### Thickness of a film with (11-20) faces as a control on the surface energy of SiC (P3m1)

We sought the thickness of a film with (11-20) faces at which the surface energy of SiC (P3m1) reached 2.586 J/m² to within 0.009 J/m², using non-SCC DFTB calculations in DFTB+. The available runs covered 4.6, 6.2, 7.7 and 9.3 Å and no other settings.

The first run, at 6.2 Å, gave 2.472 J/m². The value was below the target, and the direction was not yet known, so we tried 4.6 Å next. This gave 2.581 J/m². This was within the tolerance, and the search ended after two runs.